### Selecting a crystal by band gap among crystals of three elements

Among 11 crystals of three elements, a crystal with a band gap of 2.304 eV, within 0.200 eV, is sought. Each band gap comes from an HSE06 calculation in VASP 6.6.1, done one candidate after another. r2SCAN was used beforehand to relax the crystal structures.

Below, the known mean atomic mass is given for each candidate.

```
candidate     structure  mean atomic mass (u)
Zr3HfO8           I-42m                    48
CuRhO2             R-3m                    50
NiWS4              P2/c                    62
CsNa2Bi         Heusler                    97
NaIO3               R3m                    40
LiZnSb     half-Heusler                    65
CrGeO3              R-3                    35
ZnPb3Te4           Cmmm                   150
NaSrAs     half-Heusler                    62
Si3GeO8              P3                    24
Ti2N2O               Cc                    28
```

Guiding the choice here is a trend from earlier results for crystals of three elements, in which a higher mean atomic mass mostly comes with a smaller band gap.

First, CrGeO3 is calculated, giving 1.735 eV. Since the result is too low, Si3GeO8 is chosen for its lower mean atomic mass (24 u). It gives 6.711 eV. Ti2N2O follows, as its mean atomic mass of 28 u is higher and the last result was too high. The result is 2.467 eV. This matches the target of 2.304 eV within the tolerance, and after three runs the crystal sought has been found.